On the choice of strain along [0001] under uniaxial stress for a specified density in Pt2Si (P-62m)

We determine the strain along [0001] under uniaxial stress for which the density of Pt2Si (P-62m) comes to 15.422 g/cm³, within 0.010 g/cm³, by a sequence of calculations with PET-OMat-S in UPET. At settings other than 0, +1.2, +2.4 and +3.6 %, no runs could be done.

A first run is made at +2.4 %. It gives 15.448 g/cm³. The current result is too high, and stretching a crystal usually lowers its density. This fixes the side on which the next setting is chosen. At +3.6 % the calculation gives 15.378 g/cm³. The settings +2.4 % and +3.6 % are adjacent, and the target of 15.422 g/cm³ lies between their results, but neither result falls within the tolerance. The closer of the two is +2.4 %, with 15.448 g/cm³. Linear interpolation between them reaches the target at about +2.8 %.